The goal is a density of states near the Fermi level of 0.71 states/eV per atom for IrW (Pmma), within 0.01 states/eV per atom. We vary the thickness of a film with (001) faces and calculate each setting with r2SCAN in GPAW 26.7.0. We pick the answer from 4.8, 9.6, 14.4 and 19.2 Å, because those are the only settings we can run.

We begin with 9.6 Å, which gives 0.83 states/eV per atom. This is too high, and one run does not show which way to go, so we try 14.4 Å next. It gives 0.78 states/eV per atom. The last step goes the right way but not far enough, so we continue to 19.2 Å. It gives 0.71 states/eV per atom. This lies within the tolerance, so the search stops here after three runs.